The question is at which pressure the effective hole mass of MgZnO2 (Cm) comes to 0.883 mₑ, within 0.004 mₑ. It was answered by calculations with PBE+D3(BJ) using VASP. Before the present calculations, all structures had been relaxed using PBEsol. Calculations can be performed only at the following settings: 0, 3, 6 and 12 GPa.

The search was begun at 6 GPa, where 0.919 mₑ was obtained. As the value was too high and the direction of change was not yet known, a second run was made at 0 GPa. It gave 0.869 mₑ. A linear estimate from the last two runs places the target near 1.7 GPa. The run was made at 3 GPa, the closest setting available, and gave 0.883 mₑ. The value agrees with the target of 0.883 mₑ within the tolerance, and the search was therefore stopped after three runs.